The aim of this series of runs is to find the thickness of a film with (11-20) faces at which the mean nearest-neighbour distance of MgO (P6_3/mmc) reaches 1.996 Å, within 0.001 Å. Each run is a MACE-MPA-0 calculation in MACE 0.3.16. The settings available for runs are 5.2, 7, 8.7 and 10.5 Å, and each run uses exactly one of them.

The first run, at 8.7 Å, gives 2.000 Å. Being too high, this first value calls for a second run to find the direction. At 10.5 Å the result is 2.002 Å.

That step moved away from the target. The search therefore turns to the other side, and the run at 7 Å yields 1.996 Å. As this lies within the tolerance of the target, the search ended at this point.